### Target volume per atom for Sc3InN4 (Pm-3m), varying the biaxial strain in the (001) plane

For Sc3InN4 (Pm-3m), the biaxial strain in the (001) plane is varied until the volume per atom is 11.392 Å³ within 0.030 Å³. Each run is an LDA calculation in CP2K 2026.2. We can run at -1, 0, +1 and +2 %, nothing in between.

Starting at 0 %: 11.296 Å³. Current result too low, and stretching a crystal usually gives it more volume, so the search moves to +1 %. Result: 11.451 Å³. Search ends without a match. 11.392 Å³ lies between the results of the neighbours 0 % and +1 %, yet both miss the tolerance. +1 % comes closest at 11.451 Å³, and linear interpolation puts the target near +0.6 %.